Among 11 crystals that contain silicon, a crystal is sought whose maximum zone-centre phonon frequency without LO shift lies within 7.0 cm⁻¹ of 452.9 cm⁻¹. The maximum zone-centre phonon frequency without LO shift is obtained candidate by candidate from PET-OMat-S calculations in UPET. For each candidate, the mean nearest-neighbour distance has been determined in earlier calculations. These values are as follows.

```
candidate   structure  mean nearest-neighbour distance (Å)
Si3Ge5           Pmm2                               2.4187
Sc2CoSiP4       P-6m2                               2.3719
Pd2PtIrSi4         Pm                               2.4283
HfFePdSi2       I-4m2                               2.4475
Zr2TiPdSi4         Pm                               2.5436
Si5Sn2Pb           Pm                               2.4637
SiGeO4           P2_1                               1.6731
Si4Ge5Sn        I-4m2                               2.4580
ThSi         P6_3/mmc                               2.9306
HfCoSi4          Amm2                               2.4641
PrNi2Si2       I4/mmm                               2.4970
```

For crystals that contain silicon, a larger mean nearest-neighbour distance has mostly been accompanied by a lower maximum zone-centre phonon frequency without LO shift in earlier results. This relation is used to direct the search.

The first candidate is HfCoSi4, whose maximum zone-centre phonon frequency without LO shift comes out as 412.1 cm⁻¹. Since the value falls short of the target, the next candidate was chosen with a smaller mean nearest-neighbour distance. This is Si3Ge5, at 2.4187 Å, and the result was 448.7 cm⁻¹. This crystal meets the requirement, and the search is accordingly closed.